**Matching a required volume per atom within crystals that contain indium**

A volume per atom of 25.26 Å³, to within 0.50 Å³, is sought among 8 crystals that contain indium. One candidate at a time is calculated with MACE-MPA-0 in MACE. Known values of the mean atomic mass are given for all candidates in the following table.

| candidate | structure | mean atomic mass (u) |
|---|---|---|
| YSc2InN4 | P4/mmm | 43.71 |
| YIn2N3 | P-3m1 | 60.09 |
| Al2InSb3 | Cm | 89.01 |
| ScInSiGeO7 | P1 | 33.86 |
| Al2GaInPN3 | Pm | 38.94 |
| Al3Ga2In3N8 | Pm | 42.31 |
| In2O3 | P3_121 | 55.53 |
| AlInCdO4 | R3m | 45.46 |

For crystals that contain indium, a larger volume per atom has mostly been found together with a higher mean atomic mass in earlier results, and candidates are chosen on this basis. The search is begun with In2O3, for which 12.72 Å³ is obtained. Since the result is too low, a higher mean atomic mass is required. The candidate Al2InSb3 (89.01 u) gives 31.81 Å³. As the value lies above the target, YIn2N3 is selected, having a lower mean atomic mass of 60.09 u. It gives 13.71 Å³. On the basis of the results obtained and the rule by which the search was guided, the wanted crystal is expected to have a mean atomic mass between 60.09 u and 89.01 u. No untried candidate falls within this range, and the search is therefore closed without a match. The closest result, 31.81 Å³, was obtained for Al2InSb3.